Which biaxial strain in the (0001) plane puts the band gap of Si4SnC5 (R3m) at 1.33 eV, within 0.03 eV? Calculations with HSE06 in VASP settle it. Geometries come from an earlier relaxation with PBEsol. Runs are only available at -1.5, 0, +1.5 and +3 %.

A first run at 0 % gives 1.54 eV. That is too high, and one run doesn't tell which way to go, so I tried +3 %: 1.84 eV.

A linear estimate from the last two runs points to about −2.1 %, so I ran the nearest setting, −1.5 %: 1.33 eV. That is within the tolerance, so the search stops here.

The table lists every run from above in the order it was made.

\begin{tabular}{lr}
\hline
strain (\%) & band gap (eV) \\
\hline
0 & 1.54 \\
3 & 1.84 \\
-1.5 & 1.33 \\
\hline
\end{tabular}